Calculations with PBE+D3(BJ), done in the unnamed code, are used to find the biaxial strain in the plane normal to [001] at which the pressure of SnO (P4/nmm) comes to -1.3 GPa, within a tolerance of 0.1 GPa. For reference, the available settings are +1.2, +1.8, +2.4 and +3 %, and no others.

The first run, at +1.8 %, gives -1.9 GPa. The current value is too low. From physics, stretching a crystal lowers the pressure in it, so the search steps to +1.2 %. This gives -1.3 GPa. This lies within the tolerance, so the search ends after two runs.